Calculations with PET-OMat-S+D3(BJ) in UPET, one candidate at a time, are used to find which of 11 crystals of space group P3m1 has a minimum optical phonon frequency of 127.1 cm⁻¹, allowing 5.0 cm⁻¹.

The mean atomic mass of all candidates is already available and is shown below.

| candidate | mean atomic mass (u) |
|---|---|
| WMoTe2S2 | 99.85 |
| In8Te3Se3S2 | 100.15 |
| Mo4Te3Se4S | 92.88 |
| GaIn5As5P | 87.45 |
| ZrHf2Se5S | 97.24 |
| Al3Ga5Te8 | 90.65 |
| YScAlN3 | 33.81 |
| Ga3InTeSe3 | 86.06 |
| Zn3HgS4 | 65.62 |
| SrGaGeH | 57.75 |
| ZrPI | 83.03 |

For crystals of space group P3m1, previous calculations show that those with a higher mean atomic mass usually have a lower minimum optical phonon frequency, and the search makes use of this trend.

1. First in line is YScAlN3, with a calculated minimum optical phonon frequency of 147.0 cm⁻¹.
2. The value lies above the target. A higher mean atomic mass is needed, and Zn3HgS4, with 65.62 u, gives 31.1 cm⁻¹.
3. The result falls short, which calls for a crystal with a lower mean atomic mass. The choice falls on SrGaGeH, at 57.75 u, and the calculation gives 125.0 cm⁻¹.

That is within the tolerance, so this crystal is the one the search was looking for, found after three runs.